## Search among crystals of four elements by minimum direct gap

Which of 16 crystals of four elements has a minimum direct gap of 1.92 eV, within 0.20 eV, is determined by calculating the minimum direct gap for one candidate at a time with MS2 in GPAW. The crystal structures had been relaxed beforehand with PBEsol. The table below lists the known mean atomic mass of each candidate.

```
candidate   structure  mean atomic mass (u)
Ba2HfTiO6       Fm-3m                  59.7
LuMgScO4         I4mm                  44.0
Li2AuAsS4       P-42m                  51.8
TiGe2SnO6      P4/mmm                  40.8
MgZn2CdO4          Pm                  41.4
BaSrTi2O6        Pmm2                  41.7
Ga2Cu2SeS3         C2                  55.2
BaAl2Si2O8        P-3                  28.9
Sc2HfSiO7          Cm                  37.1
In2Cu2SeS3         C2                  66.5
K4ZnAsP           R3m                  46.8
KLaTi2O6        Fm-3m                  37.0
LaLuAl2O6         R32                  46.4
LuGa2InO6       P-3m1                  52.5
InCuAsCl          R3m                  72.2
TaCu3Se2S2       Cmm2                  74.2
```

For crystals of four elements, earlier results indicate that the minimum direct gap is mostly smaller where the mean atomic mass is higher. Candidates are chosen accordingly. The minimum direct gap of Sc2HfSiO7, taken first, comes out as 5.20 eV. As the last value lies above the target, In2Cu2SeS3, with a higher mean atomic mass of 66.5 u, follows. It yields 0.16 eV. A linear estimate from the last two results places the target at a mean atomic mass near 56.2 u. The closest remaining candidate is Ga2Cu2SeS3, at 55.2 u, which yields 0.82 eV. A lower mean atomic mass is sought because the last value is too low. The candidate LaLuAl2O6 (46.4 u) is taken and gives 5.34 eV. A straight-line estimate through the last two results gives a mean atomic mass of about 53.1 u. The nearest remaining candidate, LuGa2InO6 at 52.5 u, yields 1.87 eV. This crystal is therefore the one sought, and the search ends after five runs.